## Selecting from crystals that contain oxygen by formation energy

This section searches 10 crystals that contain oxygen for a formation energy of -1.4933 eV/atom, with a tolerance of 0.1000 eV/atom. We compute the formation energy of one candidate after another with PBEsol+D3(BJ) in SIESTA.

For each candidate, the volume per atom is already known from previous calculations. The table collects these values.

```
candidate  structure  volume per atom (Å³)
Na5Li3O4       P-43m                11.613
SnSiO4          Pmmm                10.215
CsCdCO3F       P-6m2                15.161
Al2O3            R-3                 8.885
Au4SO          P-43m                19.584
ZnSnO2        P2_1/m                14.376
MgSiO3          R-3c                10.194
BaSrPb2O6       Imm2                15.276
Ag4SO          P-43m                20.318
ZnSnO3           R32                11.374
```

The choice of candidates draws on earlier results for crystals that contain oxygen: within this group, a higher formation energy mostly accompanies a larger volume per atom.

1. We begin with ZnSnO2, which gives -1.2881 eV/atom.
2. Since the result exceeds the target, the next candidate has a smaller volume per atom. We take Na5Li3O4 (11.613 Å³) and find -1.5241 eV/atom.

With this crystal the search reaches its goal. It takes two runs in all.